Search among crystals of space group Imm2 for a given effective electron mass

Candidates are drawn from 13 crystals of space group Imm2, and for each in turn the effective electron mass is calculated with r2SCAN in VASP 6.6.1. The aim is a value of 0.33 mₑ, within 0.02 mₑ.

The table below lists the minimum direct gap for each candidate, taken from earlier calculations.

```
candidate   minimum direct gap (eV)
Sc3AlInN5                     1.455
HfSiO4                        5.398
ScAlInN3                      2.548
TiSi4C5                       1.530
Al2GaSb3                      1.344
SiCO4                         6.092
Zn3Sn2O5                      2.314
Cu2SiSeS2                     0.577
Al3AsPN                       0.868
GaInCu2O4                     0.945
Zn5Te2Se2S                    1.551
SrCaSn2O6                     2.852
Zn5Te4Se                      1.578
```

Within crystals of space group Imm2, earlier work shows that a larger effective electron mass is mostly found together with a larger minimum direct gap, and candidates are chosen accordingly.

For HfSiO4, the first candidate, the effective electron mass comes out at 0.65 mₑ.

With the result above the target, ScAlInN3 follows, having a minimum direct gap of 2.548 eV, which is smaller. Its result is 0.56 mₑ.

The value lies above the target, so Cu2SiSeS2, whose minimum direct gap of 0.577 eV is smaller, is calculated next, giving 0.33 mₑ.

With the target of 0.33 mₑ met within the tolerance, the search ends here, after three runs, with this crystal.